Searching among crystals that contain ruthenium for a chosen maximum zone-centre phonon frequency without LO shift

The search covers 11 crystals that contain ruthenium, with the goal of a maximum zone-centre phonon frequency without LO shift of 733 cm⁻¹ within 9 cm⁻¹. One candidate at a time is calculated with HSE06, run in the unnamed plane-wave code.

Earlier calculations provide the mean nearest-neighbour distance for every candidate. These values are collected in the following table.

| candidate | structure | mean nearest-neighbour distance (Å) |
|---|---|---|
| AlRu3W2 | P4/mmm | 2.62 |
| PtRu3 | Cu3Au type | 2.68 |
| IrRuO4 | Cmmm | 1.93 |
| Cu2Ru | CdI2 type | 2.58 |
| RuSi | Pnma | 2.44 |
| PtRu | P4/nmm | 2.63 |
| CuRuMo2 | Cmmm | 2.67 |
| Al3Ni2Ru | P-3m1 | 2.50 |
| Ta2Ru | I4/mmm | 2.75 |
| RuSn2 | I4/mcm | 2.77 |
| VRuGe | P-6m2 | 2.52 |

In earlier results for crystals that contain ruthenium, candidates with a larger mean nearest-neighbour distance have mostly had a lower maximum zone-centre phonon frequency without LO shift. This is used here to narrow the choice.

1. The first calculation, for VRuGe, yields a maximum zone-centre phonon frequency without LO shift of 298 cm⁻¹.
2. Since the last result is too low, IrRuO4 is chosen next for its smaller mean nearest-neighbour distance of 1.93 Å. The calculation gives 737 cm⁻¹.

This is the crystal the search was looking for, so no further candidates need to be checked.